Among 12 crystals of space group R-3m, the one with a Debye temperature of 814 K, within 20 K, is sought. The Debye temperature is calculated with PBE in GPAW for one candidate at a time. The following table lists the mean nearest-neighbour distance of every candidate, as known from earlier calculations.

| candidate | mean nearest-neighbour distance (Å) |
|---|---|
| Nb2MoB6 | 1.98 |
| TaNb2B6 | 2.01 |
| BaPbF4 | 2.61 |
| AuPt | 2.86 |
| TaNbAl2Fe4 | 2.56 |
| CsNaF2 | 2.63 |
| SnPbTe2 | 3.22 |
| SrPbF4 | 2.55 |
| CdPbSe2 | 2.94 |
| Zr2TaB6 | 2.03 |
| Li4SeS | 2.51 |
| ZrTa2B6 | 2.02 |

For crystals of space group R-3m, it is known from earlier results that a larger mean nearest-neighbour distance is mostly accompanied by a lower Debye temperature. This trend is used to select the next candidate. As the first candidate, BaPbF4 is calculated, and its Debye temperature comes out as 240 K. This result is below the target, so a crystal with a smaller mean nearest-neighbour distance is taken next: TaNb2B6, whose mean nearest-neighbour distance is 2.01 Å. It gives 773 K. The last result falls short of the target. A candidate with a smaller mean nearest-neighbour distance is therefore calculated: Nb2MoB6 (1.98 Å), which yields 819 K. The target is thereby met within the tolerance, and this crystal is taken as the one looked for.